This section finds the biaxial strain in the (001) plane that gives KLaSn2O6 (P4/mmm) a band gap of 1.24 eV. The tolerance is 0.02 eV. revTPSS calculations in VASP are used. The crystal structures were relaxed beforehand with r2SCAN. Runs are possible only at 0, +1, +2 and +3 %.

The first run, at 0 %, gives 1.72 eV.
The starting setting was at the edge of the range, and its value is too high. So the search can only move one way. Next is +2 %, with a result of 1.39 eV.
A linear estimate from the last two runs puts the target near +2.9 %. We run at +3 %, the closest setting, and get 1.23 eV.
This lies within the tolerance. The search stops here, after three runs.